Finding the thickness of a film with (110) faces that gives LaSe (rock salt) the wanted mean nearest-neighbour distance

This search concerns LaSe (rock salt). We want the thickness of a film with (110) faces at which its mean nearest-neighbour distance is 2.9667 Å, within 0.0008 Å. All runs use PBEsol in CP2K 2026.2. You can run the calculation at 6.4, 8.5, 10.6 and 12.8 Å, but at no other setting.

We start at 10.6 Å. The result is 2.9705 Å. This is too high. One run does not show which way to go. So we make a second run at 8.5 Å. It gives 2.9663 Å. This is within the tolerance, so the search ends.